At which thickness of a film with (110) faces does the mean nearest-neighbour distance of AlAs (zinc blende) reach 2.427 Å, within 0.001 Å? I answer this with PET-MAD-S 1.6+D3(BJ) calculations in UPET 0.3.1. Runs are available at 6.1, 10.1, 14.2 and 18.2 Å and at no other setting.

I start at 10.1 Å and get 2.430 Å. I am above the target and do not yet know in which direction to go. At 18.2 Å I get 2.435 Å. That step moved away from the target, so I switch to the other side, at 6.1 Å. It gives 2.427 Å. This meets the target of 2.427 Å within the tolerance, and the search stops.